Out of 9 crystals of space group P3m1 that contain ruthenium, we want one whose elastic constant C13 comes to 143.12 GPa, with a tolerance of 2.00 GPa. The elastic constant C13 is computed with r2SCAN in the unnamed code, one candidate after another.

Earlier calculations give the formation energy for each of the candidates, as listed below.

```json
[
  {"candidate": "AgRhRu2", "formation energy (eV/atom)": 0.1952},
  {"candidate": "CuPtIrRu", "formation energy (eV/atom)": 0.0603},
  {"candidate": "Cu2AgRu", "formation energy (eV/atom)": 0.2969},
  {"candidate": "CuAgIrRu", "formation energy (eV/atom)": 0.1878},
  {"candidate": "AgRh2Ru", "formation energy (eV/atom)": 0.2156},
  {"candidate": "CuAgRu", "formation energy (eV/atom)": 0.3532},
  {"candidate": "NiCuRu", "formation energy (eV/atom)": 0.1975},
  {"candidate": "AgPt2Ru", "formation energy (eV/atom)": 0.1726},
  {"candidate": "HfRuN", "formation energy (eV/atom)": -0.5501}
]
```

Among crystals of space group P3m1 that contain ruthenium, a higher formation energy mostly goes with a lower elastic constant C13, according to earlier results. That helps us decide which candidate to try.

For Cu2AgRu, the first crystal we try, the result is 101.75 GPa.

We are below the target. The next crystal, CuPtIrRu, has a lower formation energy (0.0603 eV/atom) and gives 170.86 GPa.

The last two results give a linear estimate of about 0.1553 eV/atom for the formation energy. Of the crystals still left, AgPt2Ru is closest at 0.1726 eV/atom. Its result is 143.80 GPa.

This is the one we were looking for, found after three runs.